The task is to find, among 10 crystals of four elements, a crystal with a volume per atom of 22.78 Å³, within 0.60 Å³. We calculate the volume per atom for one candidate after another, with PBE+D3(BJ) in VASP. The table below lists the mean atomic mass of each candidate, which is already known.

```
candidate,structure,mean atomic mass (u)
GaB5Sb2N4,Amm2,35.28
Mg3Ga2Cl2O5,I4/mmm,30.27
Bi2TeSeS,P2/m,131.32
ScAuSeS,Pmm2,88.24
NbPtTe2Se2,P3m1,116.85
TiWTe2Se2,P-6m2,107.47
Hf4Te4SeS3,P3m1,116.63
BiSb3Te4S2,Cm,114.88
HfSn3Se5S3,Pm,85.47
WMoSe2S2,P-6m2,83.64
```

Among crystals of four elements, a higher mean atomic mass has mostly gone together with a larger volume per atom in earlier results. This helps us decide which candidate to try next. The first candidate is ScAuSeS, and its volume per atom comes out as 19.83 Å³. That lies below the target, so we look for a higher mean atomic mass. The choice is TiWTe2Se2, whose mean atomic mass is 107.47 u, and the result is 22.39 Å³. This crystal is the one we were looking for, so the search ends here.